To find the pressure at which Ga2O3 (R-3c) has an elastic constant C11 of 400 GPa (within 3 GPa), calculations were run with PBEsol using VASP. The settings covered by the runs are 0, 3, 6 and 12 GPa. No other settings can be checked with this data.

The search starts at 0 GPa, where the result is 383 GPa. The first run used a setting at one end of the available range, and its value came out too low. Only settings on one side of it remain, so the next run uses 6 GPa. It gives 418 GPa. The last two runs define a straight line that meets the target at about 2.9 GPa. The nearest setting available is 3 GPa, where the calculation gives 401 GPa. That lies close enough to the target of 400 GPa, so no further runs are needed.